The task is to find which of 14 crystals that contain niobium has a longitudinal speed of sound of 6.778 km/s, to within 0.100 km/s. Calculations with PBEsol in the unnamed code give the longitudinal speed of sound of one candidate at a time.

Each candidate's mean atomic mass is known in advance, as the following table shows.

| candidate | mean atomic mass (u) |
|---|---|
| HfNbCN (I4_1md) | 74.4 |
| TaNbMo2 (Cmm2) | 116.4 |
| Ti3NbN4 (Cmmm) | 36.6 |
| BaNbSb2 (I4/mmm) | 118.4 |
| ZrNbN (P3m1) | 66.0 |
| TaNbVC3 (I4mm) | 60.1 |
| NbW4 (R-3m) | 165.7 |
| ZrTi2NbN4 (P4/mmm) | 42.0 |
| NbRuSi (half-Heusler) | 74.0 |
| HfTaNb2C4 (I-4m2) | 74.2 |
| NbV5C3 (P31m) | 42.6 |
| HfTaNbC3 (Imm2) | 81.4 |
| ZrTaNbSi6 (P2) | 59.3 |
| Nb4CN (P2_1/m) | 66.3 |

Among crystals that contain niobium, a higher mean atomic mass mostly goes with a lower longitudinal speed of sound, as earlier results show. The search uses this to pick candidates.

1. We begin with BaNbSb2 and obtain 3.818 km/s.
2. To raise the result, the next candidate is NbV5C3, whose mean atomic mass of 42.6 u is lower. It gives 7.302 km/s.
3. The linear estimate from the two latest results points to a mean atomic mass near 54.0 u. The closest remaining candidate is ZrTaNbSi6, at 59.3 u, which yields 7.375 km/s.
4. The result for ZrTaNbSi6 moves away from the target, against the rule of thumb, so the mean atomic mass is not all that matters. The search goes on. Since the value is too high, the search moves to NbRuSi, whose mean atomic mass is higher at 74.0 u. Its result is 6.077 km/s.
5. From the last two results, a linear estimate places the target at a mean atomic mass of about 66.1 u. We choose ZrNbN, whose mean atomic mass of 66.0 u is nearest, and obtain 6.750 km/s.

This crystal fits the target of 6.778 km/s, and the search concludes after five runs in total.